The task is to find, among 14 crystals of space group Pm-3n, one whose mean nearest-neighbour distance equals 2.764 Å within 0.020 Å. Calculations with PET-OMat-S in UPET are done one candidate at a time. We already know the mean atomic mass of all candidates. It is listed below.

```
candidate  mean atomic mass (u)
NbGe3                      77.7
PtMo3                     120.7
Cr3Ge                      57.2
Ta3Sb                     166.2
W                         183.8
Ga3Au                     101.5
V3Al                       45.0
Nb3Sb                     100.1
Ti3Au                      85.1
Nb3Bi                     121.9
V3Ga                       55.6
Cr3Ga                      56.4
Ta3Pb                     187.5
TiMo3                      83.9
```

The choice is guided by a trend. For crystals of space group Pm-3n, those with a higher mean atomic mass mostly show a larger mean nearest-neighbour distance.

1. The first candidate is PtMo3. Its mean nearest-neighbour distance comes out as 2.576 Å.
2. Too low. We move to a higher mean atomic mass and select W, with 183.8 u. There the value is 2.617 Å.
3. This is too low. The next candidate should have a higher mean atomic mass. We take Ta3Pb, with a mean atomic mass of 187.5 u. It gives 2.764 Å.

This crystal meets the requirement, and the search ends.